SnO2 (I4_1/amd): finding the strain along [001] under uniaxial stress that gives the wanted volume per atom

At what strain along [001] under uniaxial stress does the volume per atom of SnO2 (I4_1/amd) reach 13.619 Å³, within 0.007 Å³? We answer this with LDA calculations in VASP 6.6.1. The calculations can be done at 0, +1, +2 and +3 %. No other settings are available.

At 0 %, the first run gives 13.468 Å³.

With the value too low, we look to what we know: stretching a crystal usually gives it more volume. This points to +1 %, which gives 13.519 Å³.

From the last two runs, a linear estimate puts the target at about +3.0 %. We take +3 %, the closest available. It gives 13.617 Å³.

That falls within the tolerance. We are done after three runs.

The following table sums up the runs. Rows follow the order in which they were made.

```json
[
  {"strain (%)": 0, "volume per atom (Å³)": 13.468},
  {"strain (%)": 1, "volume per atom (Å³)": 13.519},
  {"strain (%)": 3, "volume per atom (Å³)": 13.617}
]
```